## Finding the biaxial strain in the (001) plane that sets the mean nearest-neighbour distance of Bi3SbTe6 (Pm)

We look for the biaxial strain in the (001) plane at which Bi3SbTe6 (Pm) has a mean nearest-neighbour distance of 3.0790 Å, within 0.0020 Å. The runs use PBE+D3(BJ) in the unnamed code. Calculations exist for -1.5, 0, +1.5 and +3 % and for no other settings.

First run: 0 %, giving 3.0652 Å. So far the result is too low. We know that stretching a crystal usually moves its atoms apart. This points to +3 %, which gives 3.0910 Å. The linear estimate is about +1.6 %. We use +1.5 %, the nearest setting, and obtain 3.0787 Å. This is within the tolerance, so the search ends.

Below is the full list of runs, in the order they were made.

| strain (%) | mean nearest-neighbour distance (Å) |
|---|---|
| 0 | 3.0652 |
| 3 | 3.0910 |
| 1.5 | 3.0787 |